We search 12 films that contain selenium for an electron affinity of 4.3 eV, allowing 0.1 eV. The candidates are calculated one after another with PBEsol, using GPAW with local orbitals. Earlier calculations give the band gap of each candidate, as listed in the table below.

```
candidate          crystal structure                    film  band gap (eV)
MgSe(110)                zinc blende                   4.2 Å          3.278
MgHgTeSe(11-20)                 P3m1                   4.4 Å          2.201
Pb6SeS5(10-10)                 P-3m1                  10.9 Å          0.747
GeSe2(110)                      Pa-3                   4.8 Å          0.841
Hg2SeS(110)                        –   9 Å, S at the surface          0.616
Hg2TeSe(110)                       –  9 Å, Te at the surface          0.501
Pb2SeS(11-20)                   R-3m                   8.5 Å          1.118
Zn2CdTe2Se(11-20)               P3m1                   6.4 Å          1.768
NaInTeSe(100)                   C2/m                   4.0 Å          2.090
BeSe(110)                zinc blende                   5.4 Å          3.641
Sn3Te2Se(10-10)                P-3m1                   7.6 Å          0.416
Sn2SeS(11-20)                   R-3m                   8.3 Å          0.714
```

In films that contain selenium, as earlier results show, the electron affinity is mostly smaller where the band gap is larger. This points to which candidate to take. Our first choice is Sn2SeS(11-20), and its electron affinity is 3.7 eV. Too low. A smaller band gap should help, so the next candidate is Hg2TeSe(110), with a band gap of 0.501 eV. It gives 4.2 eV. Since this result lies within the tolerance, this crystal is the one sought.